**Determination of the strain along [0001] under uniaxial stress at which ZnHgS2 (P3m1) reaches a target uniaxial stress**

Objective: find the strain along [0001] under uniaxial stress at which the uniaxial stress of ZnHgS2 (P3m1) reaches -0.61 GPa within 0.10 GPa. Each run is a PW91 calculation in SIESTA 5.4.2. Runs are available only at the following settings: -1.6, -0.8, +0.8 and +1.6 %.

The initial calculation at -1.6 % yields -1.33 GPa.

The current result is too low. It is known that more stretching needs more tensile stress. Accordingly, -0.8 % is chosen next. Result: -0.67 GPa. This is within the tolerance, and the search ends.